This section searches for the biaxial strain in the (001) plane that gives Y3GeN3O2 (Fmm2) a band gap of 2.716 eV, with a tolerance of 0.008 eV. All runs use r2SCAN, as implemented in GPAW. The available settings are limited to -0.75, 0, +0.75 and +1.5 %.

At +0.75 %, the first run yields 2.760 eV. The result is too high. With only one point the direction is unknown, so the next run is at +1.5 %, giving 2.801 eV. A straight line through the last two runs reaches the target at about -0.05 %. The nearest available setting is 0 %, which gives 2.711 eV. The result lies within the tolerance, so the search stops here.